## Finding the biaxial strain in the (001) plane that gives LuBi2ClO4 (P4/mmm) a chosen minimum direct gap

The question is which biaxial strain in the (001) plane brings the minimum direct gap of LuBi2ClO4 (P4/mmm) to 1.692 eV, within 0.010 eV. Calculations with PBE in Elk 10.4.9 answer it. The set of possible settings is limited to -1.5, -1, -0.5 and 0 %.

At 0 %, the first result is 1.619 eV. The first setting lay at the edge of the range. The resulting value was too low. The search could only continue in one direction. It continued with -1 %. The value there is 1.760 eV. A straight line through the last two results points to roughly -0.52 %. The next run uses -0.5 %, the nearest setting. It yields 1.688 eV. This meets the target of 1.692 eV within the tolerance. The search stops after three runs.